The goal is a volume per atom of 20.78 Å³, within 0.09 Å³, for GePb4C3 (P-4m2), and the setting we vary is the pressure. All runs use PBE in the unnamed plane-wave code. Runs are only possible at the following settings: 0, 2, 4 and 6 GPa.

At 0 GPa, the first calculation yields 22.55 Å³.

Our current value is too high. Physics points the way here: pressure lowers the volume per atom. Following that, we moved to 4 GPa and obtained 21.30 Å³.

The linear estimate from the last two runs is about 5.7 GPa. The closest setting we can use is 6 GPa, which yields 20.80 Å³.

With that, the result sits within the tolerance of the target, and the search closes after three runs.